Which crystal to pick among films with (001) faces for a target ionisation energy

Among 12 films with (001) faces, the task is to find one with an ionisation energy of 6.0 eV, within 0.1 eV. Candidates were run with PBE in GPAW, one by one. For reference, here is the mean nearest-neighbour distance of every candidate, taken from previous calculations.

```
candidate      crystal structure                     film  mean nearest-neighbour distance (Å)
MgGeO3(001)                 C2/c                    5.1 Å                               1.8125
KNa2AuO2(001)               Pnnm                    7.9 Å                               2.2099
AgCl(001)              rock salt                   16.9 Å                               2.7876
MgTe(001)                      –  12 Å, Te at the surface                               2.8777
TiS2(001)                  Fd-3m                    4.8 Å                               2.3010
BiS2(001)                   C2/m                   13.2 Å                               2.4222
PbTe(001)              rock salt                    6.6 Å                               3.0257
PbS(001)               rock salt                   12.0 Å                               2.7359
NaMnF4(001)               P2_1/c                    5.6 Å                               1.9169
HfO2(001)               I4_1/amd                   10.6 Å                               2.0785
SrS(001)                       –  12 Å, Sr at the surface                               2.9950
HfGeO4(001)               I4_1/a                    7.9 Å                               1.8583
```

Within films with (001) faces, the mean nearest-neighbour distance and the ionisation energy have mostly moved in opposite directions in earlier results: a larger mean nearest-neighbour distance, a lower ionisation energy. That helps decide where to look.

Starting with MgGeO3(001), the calculated ionisation energy is 6.4 eV. Too high, so we looked for a larger mean nearest-neighbour distance. The choice is NaMnF4(001), whose mean nearest-neighbour distance is 1.9169 Å, and the result is 6.8 eV. The result for NaMnF4(001) moved away from the target, against the rule of thumb, so the mean nearest-neighbour distance is not all that matters. The search continues. Since the value is too high, the next candidate should have a larger mean nearest-neighbour distance. That is KNa2AuO2(001), at 2.2099 Å, and it yields 3.0 eV. Drawing a straight line through the two most recent results gives a mean nearest-neighbour distance of roughly 1.9786 Å. Among those left, HfO2(001) (2.0785 Å) is nearest, and its result is 5.9 eV. This crystal meets the target of 6.0 eV and is the one we wanted. The search took four runs.